The search covers 9 crystals of space group Imm2. The goal is a volume per atom of 28.4 Å³, within 0.6 Å³. One by one, candidates get a PET-OMat-S calculation in UPET. The table below gives the mean atomic mass of each candidate, which is known in advance.

| candidate | mean atomic mass (u) |
|---|---|
| B5Sb3As2 | 56.9 |
| Ga2InN3 | 49.4 |
| Ga2SbAs2P | 73.7 |
| Al2InAsP2 | 50.9 |
| NiPdPtSi6 | 58.7 |
| CoIrRuSi6 | 57.9 |
| In5BiSb4 | 127.0 |
| HfWSi2O8 | 45.5 |
| Ga2WB2 | 69.0 |

The choice follows a trend seen in earlier results for crystals of space group Imm2. In these crystals, the volume per atom mostly rises with the mean atomic mass. A higher mean atomic mass usually means a larger volume per atom.

HfWSi2O8 comes first. It gives 10.3 Å³. The result is below the target. We turn to a crystal with a higher mean atomic mass: Ga2SbAs2P, at 73.7 u. Its result is 26.3 Å³. To bring the value up, we need a higher mean atomic mass. In5BiSb4 has 127.0 u and gives 37.2 Å³. So the search comes up empty. The wanted mean atomic mass should sit between 73.7 u and 127.0 u. That follows from the results so far and from the rule that guided the search. But none of the remaining candidates lies in that range. The closest was Ga2SbAs2P, with 26.3 Å³.